Among 14 crystals of space group I4/mmm, one with an elastic constant C12 of 98 GPa within 6 GPa is sought. The calculations use PBE in GPAW 26.7.0, one candidate at a time. Each candidate's formation energy, taken from earlier calculations, appears in the following table.

| candidate | formation energy (eV/atom) |
|---|---|
| Sr4Sb2O | -1.57 |
| Zr3TiH8 | -0.55 |
| NbRe2 | -0.02 |
| Sr4As2O | -1.60 |
| Sc2SeO2 | -2.87 |
| CaC2 | -0.07 |
| LiAl3 | -0.09 |
| Nb2Mo | -0.10 |
| Cd3Br4F2 | -1.25 |
| CsK3I2Br2 | -1.70 |
| NbW2 | -0.07 |
| Ga3SbS4 | -0.29 |
| TaMo2 | -0.17 |
| SrC2 | -0.06 |

Among crystals of space group I4/mmm, a higher formation energy has mostly gone with a higher elastic constant C12 in earlier results, and the choice here follows this. A first calculation on Sr4As2O yields 17 GPa. Since the result is too low, Ga3SbS4 is chosen next for its higher formation energy of -0.29 eV/atom, and it gives 45 GPa. Too low. Next is NbRe2, whose formation energy of -0.02 eV/atom is higher, with a result of 218 GPa. From the last two results, a straight line points to a formation energy of about -0.21 eV/atom. Closest to that is TaMo2, with -0.17 eV/atom, which gives 149 GPa. After four runs, the search has not found the wanted crystal. The results so far, together with the rule that guided the search, place its formation energy between -0.29 eV/atom and -0.17 eV/atom, yet none of the untried candidates falls in that range. The closest result came from TaMo2, with 149 GPa.